Which of 11 crystals of space group Pmm2 has a Debye temperature of 278 K, within 10 K? The candidates are calculated one by one with PET-OMat-S in UPET.

The table below gives, for each candidate, the mean nearest-neighbour distance from earlier calculations.

```
candidate    mean nearest-neighbour distance (Å)
TaMoCN                                     2.213
Co3Ni3Cu2                                  2.469
Al4SbAs2P                                  2.487
Al4As3P                                    2.436
TaNb3Bi2As2                                2.723
VNi2Si                                     2.432
Co6PdRu                                    2.481
TaVN2                                      2.146
Al5GaAsP5                                  2.390
MnCoPdPt5                                  2.714
In4BiSb2P                                  2.794
```

The choice is guided by earlier results for crystals of space group Pmm2, in which those with a larger mean nearest-neighbour distance mostly have a lower Debye temperature.

For Co3Ni3Cu2, the first candidate, the calculated Debye temperature is 439 K.

This is too high, so a crystal with a larger mean nearest-neighbour distance is taken next: MnCoPdPt5, whose mean nearest-neighbour distance is 2.714 Å. It gives 282 K.

This identifies the crystal sought, after two runs.